At what biaxial strain in the (001) plane does the density of Zr5TiN6 (Pmmm) come to 6.96 g/cm³, within 0.01 g/cm³? Calculations with r2SCAN in VASP 6.6.1 answer this. The available settings are limited to -3, -2, -1 and 0 %.

We start at -3 % and get 7.25 g/cm³. Our current value is too high, and stretching a crystal usually lowers its density. The search therefore moves to -1 %, which gives 7.05 g/cm³. Drawing a straight line through the last two results, we expect the target near -0.1 %. We take the closest available setting, 0 %, and get 6.96 g/cm³. The result is close enough to the target, so we are done after three runs.